## Determination of the biaxial strain in the (001) plane at which SiGe3O8 (P2) attains a prescribed minimum direct gap

The task is to find the biaxial strain in the (001) plane at which the minimum direct gap of SiGe3O8 (P2) reaches 3.25 eV, within 0.02 eV. This is answered by calculations with r2SCAN in GPAW. The settings for which runs can be made are limited to -1, -0.5, 0, +0.5 and +1 %. Values between or beyond these cannot be calculated.

Starting at 0 %, the calculation gives 3.34 eV. As the value exceeds the target and one point gives no direction, a second calculation is carried out at −0.5 %. It yields 3.42 eV. Drawing a straight line through the last two points puts the target near +0.56 %. The next run is therefore made at +0.5 %, the nearest available setting, and gives 3.26 eV. The target is thus met within the tolerance, and the search concludes after three runs.